### ScN (rock salt): reaching a target minimum direct gap by varying the thickness of a film with (001) faces

At which thickness of a film with (001) faces does the minimum direct gap of ScN (rock salt) reach 0.76 eV, within 0.01 eV? We answer this with calculations using LAK in VASP. Structure relaxation was done separately, with PBE. Only a fixed set of settings is available. These are 6.8, 9, 11.3 and 13.5 Å.

The first run is at 11.3 Å. It gives 0.59 eV. We are below the target. With one run, the trend is unknown. The next run is at 6.8 Å and gives 0.76 eV. The tolerance is met. The search took two runs in total.